The task is to find, among 12 films that contain sulfur, one with an ionisation energy of 2.85 eV ± 0.06 eV. Candidates are calculated one after another with PBE in Quantum ESPRESSO. Earlier calculations give the mean nearest-neighbour distance for every candidate, as the following table shows.

```
candidate          crystal structure    film  mean nearest-neighbour distance (Å)
Sr2SeS(110)                   P4/mmm  15.5 Å                                3.040
ZnHg2Se2S(010)                    Cm   8.5 Å                                2.436
Rb2S(111)               antifluorite  18.1 Å                                3.390
In2SeS(100)                   Pmn2_1   4.1 Å                                2.556
CuBiSCl2(100)                   Cmcm   4.0 Å                                2.468
Pb5SeS4(100)                    C2/m   6.2 Å                                2.744
TaTlS3(010)                     Pnma   3.5 Å                                2.410
Zn2Hg2SeS3(11-20)               P3m1   4.1 Å                                2.361
Zn3Te2S(010)                      Cm  18.9 Å                                2.471
PdPtS2(100)                     P2/m   9.2 Å                                2.300
Pb4TeS3(100)                    C2/m  14.2 Å                                2.804
Sn5Se3S2(11-20)                 R-3m   6.3 Å                                2.696
```

The choice of candidates is guided by a trend seen in earlier results for films that contain sulfur: where the mean nearest-neighbour distance is larger, the ionisation energy is mostly lower.

Candidate 1 is Zn2Hg2SeS3(11-20), giving 5.79 eV.

The result lies above the target, which points to a larger mean nearest-neighbour distance. The next candidate is Rb2S(111), with 3.390 Å, and it gives 2.89 eV.

This value satisfies the tolerance, and the search among the crystals stops with this one.